Using VASP 6.6.1 with PBEsol, we calculate the band gap of one candidate at a time until one of the 12 crystals of space group P1 that contain nitrogen comes within 0.2 eV of 4.0 eV. Before starting, it helps to look at what is already known. The mean nearest-neighbour distance of each candidate has been calculated before and is given below.

```
candidate      mean nearest-neighbour distance (Å)
Al3In2BN6                                    1.808
Zn6AlGa2BN8                                  1.804
ZrHf3SiCN2                                   2.180
Mg5ZnAl4N8                                   1.951
Al3GaB2N6                                    1.695
Zn4SiGe2SnN8                                 1.878
HfSiGe2N4O2                                  1.756
Ta3Nb3P4N2                                   2.383
Mg3ZnSi2Ge2N8                                1.851
MgZnSiGeN4                                   1.847
ZrHfW2N4O4                                   1.981
Li2SeC2SN2                                   1.499
```

Among crystals of space group P1 that contain nitrogen, a larger mean nearest-neighbour distance has mostly gone with a smaller band gap in earlier results. This tells us where to look first. The search starts at ZrHfW2N4O4, and the band gap we obtain is 0.9 eV. Since we are below the target, we move to a smaller mean nearest-neighbour distance. The candidate is Li2SeC2SN2 (1.499 Å), and it gives 4.1 eV. That is within the tolerance, so this crystal is the one we wanted.